### Searching crystals of space group Pm for a target band gap

The goal is a band gap of 0.587 eV, within 0.040 eV, among 10 crystals of space group Pm. We calculate candidates one by one with rVV10 in Quantum ESPRESSO. The crystal structures used here are relaxed beforehand with r2SCAN.

The following table gives the mean atomic mass, known in advance, for each candidate.

| candidate | mean atomic mass (u) |
|---|---|
| AlGaIn2N4 | 48 |
| ScGaIn2N4 | 50 |
| Hg4SeS3 | 122 |
| Mg3Zn2CdO6 | 34 |
| ZrHfTaSi | 120 |
| YGaIn2N4 | 56 |
| Nb2Mo2Se3S3 | 71 |
| Zn4SeS3 | 55 |
| Cd4SeS3 | 78 |
| ZrHfSiGe | 93 |

The choice of candidates follows earlier results for crystals of space group Pm, in which those with a higher mean atomic mass mostly show a smaller band gap.

For Mg3Zn2CdO6, the first candidate, we get 1.116 eV. Too high, so we pick YGaIn2N4, with a higher mean atomic mass of 56 u, and get 0.554 eV. So this crystal is the one we look for, found after two runs.